Searching crystals that contain tantalum for a given Debye temperature

Target: a Debye temperature of 588.18 K, with a tolerance of 10.00 K, from a pool of 12 crystals that contain tantalum. We calculate candidates one by one with PBEsol in the unnamed code.

We already have the volume per atom for all candidates from earlier calculations. Here they are.

| candidate | structure | volume per atom (Å³) |
|---|---|---|
| LaTaO4 | P2_1 | 12.5 |
| ScTaO4 | Pnc2 | 11.5 |
| TaNi3 | I4/mmm | 11.9 |
| TaAlCoPt | P4mm | 13.7 |
| TiTaCN | P4/mmm | 10.2 |
| TaMoN2 | Imm2 | 10.3 |
| Ta3VN2 | P3m1 | 12.5 |
| Ta3MoC2 | P3m1 | 13.3 |
| Ta8B3C | P422 | 13.2 |
| Ta2Al3Pt | P6_3/mmc | 15.2 |
| TaMo3N4 | P-3m1 | 10.0 |
| Ta2VN3 | P-6 | 10.5 |

Earlier results for crystals that contain tantalum show that those with a larger volume per atom mostly have a lower Debye temperature. We use this to choose the next candidate.

First up is TiTaCN, which gives 676.58 K. Too high. We move to a larger volume per atom and take TaNi3, with 11.9 Å³, which gives 423.38 K. A straight line through the last two results puts the target at a volume per atom of about 10.8 Å³. The nearest remaining candidate is Ta2VN3, at 10.5 Å³, and it gives 583.72 K. This is the crystal we were after, found after three runs.